Tuning the density of TaN (WC type) by strain along [0001] under uniaxial stress

Using CP2K with PBEsol, we searched for the strain along [0001] under uniaxial stress that brought the density of TaN (WC type) to 14.926 g/cm³, within a tolerance of 0.020 g/cm³. Only the settings 0, +1.2, +2.4 and +3.6 % were available for the calculations.

A first calculation was performed at +2.4 % and yielded 15.036 g/cm³. Because stretching a crystal usually lowers its density and the last result was too high, the search proceeded to +3.6 %. This run gave 14.913 g/cm³.

With this value within the tolerance, the search ended. Interpolating between the runs gave about +3.47 % as the setting for exactly 14.926 g/cm³.